# Finding the biaxial strain in the (0001) plane at which SiO2 (P3_121) reaches a set volume per atom

The task is to find the biaxial strain in the (0001) plane at which SiO2 (P3_121) has a volume per atom of 12.918 Å³, within 0.030 Å³. The runs use rigid-ion Morse in LAMMPS 22 Jul 2025. Runs can be done only at -0.75, 0, +0.75 and +1.5 %.

Starting at +1.5 %, the result is 13.018 Å³. Next step: +0.75 %, chosen because the value is too high and stretching a crystal usually gives it more volume. This run gives 12.848 Å³. The target of 12.918 Å³ lies between the results for +0.75 % and +1.5 %, which are neighbouring settings, but neither result is within the tolerance. The closest is +0.75 %, with 12.848 Å³. A straight line between the two results reaches the target at about +1.06 %.